Using Quantum ESPRESSO at the PBEsol level, we search for the share of Pd replaced by Pt at which Cs2Pd3Se4 (Fmmm) attains a density of 7.0 g/cm³, to within 0.1 g/cm³. No settings other than 0, 33.3, 66.7 and 100 % were included in the calculations.

A first run is performed at 0 % and gives 5.9 g/cm³.

With the extreme setting yielding an insufficient value in the first run, the remaining candidates all lie on a single side. The subsequent calculation at 33.3 % returns 6.5 g/cm³.

A linear estimate from the two latest runs gives approximately 61 %. Running at the nearest available setting, 66.7 %, yields 7.0 g/cm³.

The result agrees with 7.0 g/cm³ to within the tolerance, so the search ends here, after three runs in total.